So for Ge3Bi2O9 (P6_3/m), we're looking for the biaxial strain in the (11-20) plane where the density comes out at 6.752 g/cm³, within 0.020 g/cm³. The runs are PET-OMAD-S+D3(BJ), done in UPET. We can't pick any setting we like. We can run at -3.6, -2.4, -1.2 and 0 %, and only there.

First run: 0 %. Result: 6.423 g/cm³. Right now we are too low. Here is the physics: stretching a crystal usually lowers its density. That points to -2.4 %. The result is 6.648 g/cm³. Draw a straight line through the last two runs. It hits the target at about -3.5 %. The nearest setting we can use is -3.6 %. There we get 6.756 g/cm³. Close enough to 6.752 g/cm³. We can stop.